Picking one of the crystals that contain phosphorus by its minimum direct gap

The task is to find which of 12 crystals that contain phosphorus has a minimum direct gap of 5.29 eV, within 0.20 eV. The minimum direct gap is calculated one candidate at a time with LDA in GPAW 26.7.0. For the crystal structures, a relaxation with another method, r2SCAN, was done first. For each candidate, the mean atomic mass is already known, as listed below.

| candidate | structure | mean atomic mass (u) |
|---|---|---|
| Al5GaAs5P | Cm | 50.85 |
| ZnAlPS | R3m | 38.85 |
| Al2GaP2N | Imm2 | 33.27 |
| PNO | Cc | 20.33 |
| K3PCl6 | Fm-3m | 36.10 |
| K4CdP2 | R-3m | 47.25 |
| Ca2PI | R-3m | 59.51 |
| Li3PO4 | Pnma | 14.47 |
| AlGaIn2P4 | Cm | 56.28 |
| GaAlP2 | Cm | 39.66 |
| Ga7As6P | R3 | 69.18 |
| Ga5As2P3 | C2 | 59.14 |

For crystals that contain phosphorus, earlier results suggest a trend: the mean atomic mass and the minimum direct gap tend to move in opposite directions, so those with a higher mean atomic mass mostly have a smaller minimum direct gap. This guides which one to pick.

1. I started with Al2GaP2N, which gives 0.78 eV.
2. The value is too low. Going to a lower mean atomic mass leads to Li3PO4 at 14.47 u, which gives 5.91 eV.
3. The last two results, joined by a straight line, reach the target at a mean atomic mass near 16.74 u. PNO is the nearest remaining candidate, at 20.33 u, and comes out at 5.52 eV.

So the search ends here with no hit. It is worth seeing how that conclusion is reached. The results and the guiding rule together say the wanted crystal should have a mean atomic mass between 20.33 u and 33.27 u, and when I checked the candidates we had not run yet, none of them fell between those values. The closest result was PNO's, at 5.52 eV.